**Work function across films with (10-10) faces that contain silicon**

Among 12 films with (10-10) faces that contain silicon, I searched for one with a work function of 4.47 eV, within 0.07 eV. The calculations used PBEsol in VASP 6.6.1, one candidate per run.

Each candidate's mean nearest-neighbour distance is known from earlier calculations, as follows:

```
candidate         crystal structure                     film  mean nearest-neighbour distance (Å)
Fe5Si2Ge3(10-10)                  –   7 Å, Si at the surface                               2.3648
MgAgPtSi(10-10)                   –   7 Å, Ag at the surface                               2.5157
MgInPtSi(10-10)                   –   7 Å, In at the surface                               2.5561
Pt2Si(10-10)                  P-62m                    5.6 Å                               2.3798
Rh7Si2Pb5(10-10)                  –  11 Å, Si at the surface                               2.5389
TiCoSi(10-10)                 P-62m                    5.2 Å                               2.3902
Mg2PtSi(10-10)             P6_3/mmc                    7.4 Å                               2.5371
ScHfSi(10-10)              P6_3/mmc                    4.0 Å                               2.7463
TiSi(10-10)               NiAs type                    5.9 Å                               2.4863
Si2C(10-10)                   P-3m1                    8.3 Å                               1.8727
PdPtSi(10-10)                 P-62m                    5.6 Å                               2.3929
MgScPtSi(10-10)              P6_3mc                    7.5 Å                               2.5680
```

Earlier results tell us something about films with (10-10) faces that contain silicon. When the mean nearest-neighbour distance is larger, the work function is mostly smaller. I relied on that.

1. The first candidate is Si2C(10-10). Its work function comes out as 4.87 eV.
2. The value is too high. Next came Fe5Si2Ge3(10-10), with a larger mean nearest-neighbour distance of 2.3648 Å. That gives 4.73 eV.
3. Too high, so I picked TiSi(10-10), whose mean nearest-neighbour distance is larger at 2.4863 Å. Its result is 4.46 eV.

So this is the crystal that meets 4.47 eV.